Adjusting strain along [010] under uniaxial stress to set the uniaxial stress of HfSiSnO6 (P2)

Target: a uniaxial stress of -0.95 GPa (tolerance 0.10 GPa) for HfSiSnO6 (P2), adjusted through the strain along [010] under uniaxial stress. Method: LDA, VASP. The computed settings are restricted to -3, -1.5, +1.5 and +3 %.

The initial calculation at +1.5 % yields 0.58 GPa.

The result is too high. The side of the next step is fixed by the fact that more stretching needs more tensile stress, and the run at -3 % gave -1.01 GPa.

This is within the tolerance, and the search ends after two runs.